# Screening of sheets that contain bromine by ionisation energy

Which of 15 sheets that contain bromine has an ionisation energy of 5.222 eV, within 0.080 eV? The ionisation energy is calculated with PBE+D3(BJ) in VASP 6.6.1 for one candidate at a time. For each candidate, the band gap is known from earlier calculations and is given below.

```
candidate                                form  band gap (eV)
AuBr                             single layer           1.95
MgBr2                                4 layers           4.55
LiBiBr2Cl2                           2 layers           2.83
NbAlBr2N2                        single layer           1.12
Re3Te2Se2Br                      single layer           0.71
NbInP2Br2                        single layer           0.42
SbBr3                            single layer           2.47
CaHBr                            single layer           4.23
SrPbI2Br2                            2 layers           2.83
LiBiBr4                              2 layers           2.49
Mg2Br3Cl                             2 layers           4.76
ZnCdBr4                          single layer           3.35
GdYBr6                           single layer           2.35
GaCuBr4                              3 layers           0.32
NiBr2        turned 180°, Br over a deeper Br           0.68
```

Among sheets that contain bromine, a larger band gap mostly goes with a higher ionisation energy, according to earlier results. The search makes use of this.

The first candidate is AuBr, with an ionisation energy of 5.346 eV. The result lies above the target. The search therefore moves to NbAlBr2N2, whose band gap is smaller at 1.12 eV, and obtains 5.502 eV. The result for NbAlBr2N2 moved away from the target, against the rule of thumb, so the band gap does not account for everything. The search continues. Because the result is too high, NiBr2 is calculated next. Its band gap of 0.68 eV is smaller, and it yields 5.899 eV. The value for NiBr2 departs from the expected trend and moves away from the target. This shows that the band gap is not the sole influence. The search continues. To bring the value down, the next candidate is GaCuBr4, with a smaller band gap of 0.32 eV. Its result is 5.184 eV. With this result the search for a crystal matching 5.222 eV is complete.